We require a crystal, from 12 crystals of space group Cmc2_1, whose maximum zone-centre phonon frequency without LO shift is 363.9 cm⁻¹ (tolerance 20.0 cm⁻¹). Each candidate is calculated in turn with UPET at the PET-OMat-S level.

Values of bulk modulus from earlier calculations are available for all candidates and are given here.

```
candidate    bulk modulus (GPa)
Pd4Si3Ge                    135
Ag2SiTe3                     38
Li2FeO3                      65
Ag2GeTe3                     39
Li2La2Si2Sn                  55
MgCdHgO3                     92
Li2La2Si2Pb                  54
CrMo2N3                     291
ZrTi3Si4                    142
MgZn2Se2S                    56
TaNbN2                      332
Ag2SnTe3                     36
```

The selection draws on earlier results for crystals of space group Cmc2_1, in which a higher bulk modulus has mostly been accompanied by a higher maximum zone-centre phonon frequency without LO shift.

Starting with ZrTi3Si4, the maximum zone-centre phonon frequency without LO shift comes out at 455.2 cm⁻¹. The value exceeds the target. We therefore moved to Li2FeO3, whose bulk modulus is lower at 65 GPa, and obtained 653.8 cm⁻¹. The result for Li2FeO3 does not follow the trend with bulk modulus, so the bulk modulus is clearly not all that counts. Since the value is too high, the search moves to a lower bulk modulus and takes Ag2SnTe3 (36 GPa), which yields 176.2 cm⁻¹. The last two results, joined by a straight line, point to a bulk modulus of about 47 GPa. Li2La2Si2Pb, with 54 GPa, is the closest remaining candidate and gives 430.0 cm⁻¹. Being too high, this points towards a lower bulk modulus. The candidate Ag2SiTe3, with a bulk modulus of 38 GPa, gives 347.8 cm⁻¹. This crystal fits the target, and the search stops here.